This page tracks a search for the biaxial strain in the (001) plane that brings the density of BaCo2CN (Fmmm) to 5.662 g/cm³ within 0.020 g/cm³, with each run done in Quantum ESPRESSO at the PBEsol level. Runs are only possible at the following settings: -3, -1.5, 0, +1.5 and +3 %.

The first run, at +3 %, gives 5.454 g/cm³.

Our current value is too low. Physics points the way here: stretching a crystal usually lowers its density. Following that, we moved to +1.5 % and obtained 5.561 g/cm³.

Drawing a straight line through the last two results puts the target near +0.1 %, so we run at 0 %, the closest setting available, and get 5.665 g/cm³.

The result is within the tolerance, which completes the search after three runs.